Finding a crystal with a chosen maximum zone-centre phonon frequency without LO shift among crystals that contain silver

Which of 12 crystals that contain silver has a maximum zone-centre phonon frequency without LO shift of 526 cm⁻¹, within 20 cm⁻¹? The maximum zone-centre phonon frequency without LO shift is calculated for one candidate at a time with PBE in the unnamed code.

The table below lists the volume per atom of every candidate, taken from earlier calculations.

```
candidate	volume per atom (Å³)
Li3AgBrCl3 (I4mm)	20.44
GaInAg2O4 (P-6m2)	13.89
InAgSe2 (I-42d)	28.95
Li4CuAgSb2 (R3m)	17.17
CuAg3Cl4 (R-3m)	20.69
AlGaAg2S4 (I-4)	21.89
Ag3SbS3 (R3c)	23.76
NiAg (P4/mmm)	14.26
AlAgO2 (R-3m)	10.83
Ag2PtF6 (P-3m1)	14.03
MnAgO2 (P6_3/mmc)	12.71
CuAg3Br4 (R-3m)	23.53
```

For crystals that contain silver, earlier results suggest that the maximum zone-centre phonon frequency without LO shift is mostly lower where the volume per atom is larger. The choice of candidates follows this trend.

First, Li4CuAgSb2 is calculated. Its maximum zone-centre phonon frequency without LO shift is 365 cm⁻¹.

The value falls short of the target. Next is MnAgO2, which has a smaller volume per atom (12.71 Å³), and it gives 527 cm⁻¹.

That matches the target of 526 cm⁻¹, and the search stops with this crystal.